At which pressure does the density of Al2CoRu (Heusler) reach 7.534 g/cm³, within 0.030 g/cm³? I answer this with PBE calculations in VASP 6.6.1. In this workflow I am limited to the settings 0, 5, 10, 15 and 20 GPa.

I start at 5 GPa, which gives 7.211 g/cm³. The value so far is too low. Since pressure raises the density, I moved to 10 GPa, which gave 7.374 g/cm³. From the last two runs, a linear estimate gives roughly 14.9 GPa. I use 15 GPa, as close as the settings allow, and get 7.528 g/cm³. That is within the tolerance, so the search stops here.